# Matching a target mean nearest-neighbour distance within a set of crystals that contain titanium

The task is to find, among 10 crystals that contain titanium, a crystal whose mean nearest-neighbour distance is 1.795 Å within 0.030 Å. We use RPBE in SIESTA and calculate one candidate after the other.

Each candidate comes with a known mean atomic mass, shown in this table.

| candidate | mean atomic mass (u) |
|---|---|
| TiNiCuW (P4mm) | 88 |
| HfTiWN3 (P3m1) | 75 |
| TiSi2O6 (C222) | 22 |
| TiNiSi (P-62m) | 45 |
| TiNbCu2 (Pmm2) | 67 |
| HfTiRuN3 (P3m1) | 62 |
| TiWO5 (Pmn2_1) | 45 |
| TiMoN2 (P4/mmm) | 43 |
| ZrTi3N4 (Pm-3m) | 36 |
| Ti2GeO6 (C2) | 29 |

Earlier results tell us something useful here: among crystals that contain titanium, the mean nearest-neighbour distance is mostly larger when the mean atomic mass is higher. The choice of candidates follows this trend.

First we calculate ZrTi3N4 and obtain 2.193 Å.

That is too high, so the next candidate should have a lower mean atomic mass: TiSi2O6, with 22 u. It gives 1.664 Å.

A straight line through the last two results puts the target at a mean atomic mass of about 25 u. Of the remaining candidates, Ti2GeO6 (29 u) comes nearest, and it gives 1.806 Å.

The result is within the tolerance, and this crystal is the one the search was after.